# Setting the biaxial strain in the (0001) plane so that AlN (wurtzite) has the required minimum direct gap

The minimum direct gap of AlN (wurtzite) is to be brought to 4.29 eV, within 0.03 eV, by choosing the biaxial strain in the (0001) plane. Each run is a PBEsol calculation in Quantum ESPRESSO. Restrict the search to -2.25, -1.5, -0.75 and 0 %, since these are the only settings at which runs can be carried out.

At -1.5 % the result is 4.38 eV.
Too high, but the direction cannot be judged from one point. A second run at -0.75 % gives 4.23 eV.
The search ends without a match. Settings -1.5 % and -0.75 % sit next to each other and bracket 4.29 eV, but both miss the tolerance. Of the two, -0.75 % comes closest with 4.23 eV. Interpolating linearly gives an estimate of about -1.05 % for the target.